We are looking among 9 crystals that contain gold for one with a Fermi velocity of 4.80 ×10⁵ m/s, give or take 0.30 ×10⁵ m/s. Each candidate is calculated separately with PBE+D3(BJ) in GPAW.

For each candidate, the volume per atom is already known from earlier calculations, as listed here.

| candidate | volume per atom (Å³) |
|---|---|
| LuAu (CsCl type) | 21.3 |
| AuBiTe2 (P3m1) | 32.5 |
| AuBSe2 (P3m1) | 19.1 |
| Al2Au (antifluorite) | 18.0 |
| Mg2AgAu (Heusler) | 17.2 |
| AuSe (rock salt) | 20.1 |
| AuBiSe2 (P3m1) | 28.8 |
| AuBiS2 (P3m1) | 26.6 |
| AuSe (NiAs type) | 20.9 |

For crystals that contain gold, earlier results point to a pattern: when the volume per atom is larger, the Fermi velocity is mostly lower. We choose candidates with that in mind.

The first candidate is Al2Au, and its Fermi velocity comes out as 10.95 ×10⁵ m/s.

Too high. We move to a larger volume per atom and take AuBiS2, with 26.6 Å³, which gives 4.68 ×10⁵ m/s.

This is the crystal we were after, found after two runs.